Screening films with (100) faces for a target electron affinity

Candidates from 16 films with (100) faces are calculated one by one with RPBE in VASP 6.6.1 until one has an electron affinity of 3.65 eV within 0.08 eV. Structural relaxation was carried out beforehand with PBE. The band gap of each candidate, known from earlier calculations, is listed below.

| candidate | crystal structure | film | band gap (eV) |
|---|---|---|---|
| AlIn2SbAs2(100) | Imm2 | 8.7 Å | 1.0 |
| AlGa2As3(100) | Imm2 | 10.2 Å | 0.9 |
| Pb6SeS5(100) | C2/m | 12.8 Å | 1.2 |
| Si3GeSn2(100) | Imm2 | 4.2 Å, H-capped | 1.4 |
| LaCuSO(100) | P4/nmm | 8.0 Å | 1.7 |
| SiGeO4(100) | C2 | 4.2 Å | 4.2 |
| SnO2(100) | P4_2/nmc | 7.2 Å | 0.4 |
| GaIn4As5(100) | Imm2 | 8.6 Å | 0.9 |
| Al2Ga3As5(100) | Imm2 | 8.1 Å | 1.2 |
| CuBiSeO(100) | P4/nmm | 7.9 Å | 0.5 |
| Si2GeC(100) | Pmn2_1 | 8.6 Å | 0.4 |
| HfO2(100) | P4_2/nmc | 7.2 Å | 3.7 |
| BaZnPF(100) | P4/nmm | 4.2 Å | 1.3 |
| K2PdAs2(100) | Cmcm | 13.2 Å | 0.2 |
| Si5Ge(100) | I-4m2 | 7.8 Å, H-capped | 1.3 |
| Al2O3(100) | C2/m | 11.6 Å | 4.3 |

The choice uses the trend found earlier for films with (100) faces: a larger band gap mostly comes with a smaller electron affinity.

The search begins with Si2GeC(100), with an electron affinity of 4.26 eV.

Too high. The next candidate has a larger band gap: Pb6SeS5(100), at 1.2 eV, gives 3.20 eV.

Too low. The next candidate has a smaller band gap: CuBiSeO(100), at 0.5 eV, gives 3.60 eV.

This is the crystal sought, and the search ends.